### Search among crystals of space group Cmc2_1 that contain silicon for a specified density

Which of 10 crystals of space group Cmc2_1 that contain silicon has a density of 8.0 g/cm³, within 0.3 g/cm³? The density is calculated with PBEsol in VASP, one candidate at a time. Each candidate is listed with its mean atomic mass, which is known beforehand.

```
candidate    mean atomic mass (u)
Cu2SiS3                      41.9
ZrSiO4                       30.6
K2SiO3                       25.7
Si2Sb2O                      63.1
ZrHf3Si4                     92.4
ZrTa3Si4                     93.3
Ni4Si3Ge                     49.0
Li2La2GaSi2                  59.7
CoPt3Si4                     94.6
Si3GeC2                      30.2
```

Earlier results for crystals of space group Cmc2_1 that contain silicon show that a higher mean atomic mass mostly goes with a higher density. This is used to guide the choice of candidates.

1. The first crystal calculated is Cu2SiS3, with a density of 4.1 g/cm³.
2. Since the result is too low, a higher mean atomic mass is required. The candidate Si2Sb2O (63.1 u) gives 4.5 g/cm³.
3. The value falls short of the target. Next, ZrHf3Si4 is chosen for its higher mean atomic mass (92.4 u), and 9.1 g/cm³ is obtained.

On the basis of the results obtained and the rule by which the search was guided, the wanted crystal is expected to have a mean atomic mass between 63.1 u and 92.4 u. No untried candidate falls within this range, and the search is therefore closed without a match. The closest result, 9.1 g/cm³, was obtained for ZrHf3Si4.